Search over biaxial strain in the (10-10) plane for the target strain normal to the plane of Si (P6_3/mmc)

Runs with SCC-DFTB in DFTB+ 25.1 determine at which biaxial strain in the (10-10) plane the strain normal to the plane of Si (P6_3/mmc) equals 0.61 %, within 0.06 %. The search is limited to the settings -1, -0.5, +0.5 and +1 %.

At −0.5 %, the first calculation yields 0.29 %.

The value so far is too low. Since a crystal that is stretched in a plane usually gets thinner across it, the search moves to −1 %, which gives 0.58 %. This value falls within the tolerance, and the search concludes.